Among 12 crystals that contain lead, a crystal with an elastic constant C11 of 40.6 GPa, within 4.0 GPa, is sought. Calculations with PET-OMat-S in UPET are carried out for one candidate after another.

Earlier calculations provide the volume per atom of every candidate. The values are shown below.

| candidate | structure | volume per atom (Å³) |
|---|---|---|
| Mn2NiAuPb2 | R3m | 20.7 |
| Ge2SnPb | P3m1 | 31.7 |
| Ca6PbBiN2 | Fm-3m | 23.8 |
| K2CuPbBr6 | Fm-3m | 33.5 |
| HgPbTeSe | P3m1 | 39.3 |
| AgPb | CsCl type | 24.5 |
| InPb | R-3m | 30.0 |
| CoAg2Pb | Heusler | 19.1 |
| ZnPb2Te2Se | I4/mmm | 31.9 |
| RhPb | NiAs type | 21.3 |
| Ge6SnPb | P3m1 | 27.3 |
| ScTaPd2Pb2 | R3m | 22.0 |

Earlier results for crystals that contain lead show that those with a larger volume per atom mostly have a lower elastic constant C11. This was used to guide the choice of candidates.

For the first candidate, ScTaPd2Pb2, a value of 162.9 GPa is found.

Since the value is too high, a candidate with a larger volume per atom is chosen. HgPbTeSe (39.3 Å³) gives 38.8 GPa.

The target of 40.6 GPa is matched within the tolerance by this crystal, and the search was closed after two runs.